Determination of the thickness of a film with (11-20) faces that yields a prescribed mean nearest-neighbour distance in MgTe (wurtzite)

For MgTe (wurtzite), the thickness of a film with (11-20) faces giving a mean nearest-neighbour distance of 2.7392 Å within 0.0002 Å is searched for, using PBEsol as implemented in VASP. The settings considered here are restricted to 6.8, 9.1, 11.4 and 13.7 Å.

The search is begun at 11.4 Å, where 2.7483 Å is found. Since the value is too high and the direction of change is not yet known, a second calculation is carried out at 6.8 Å, yielding 2.7387 Å. The target lies between the results at 6.8 Å and 11.4 Å, so 9.1 Å is tried next, giving 2.7393 Å. This lies within the tolerance, and the search was concluded after three runs.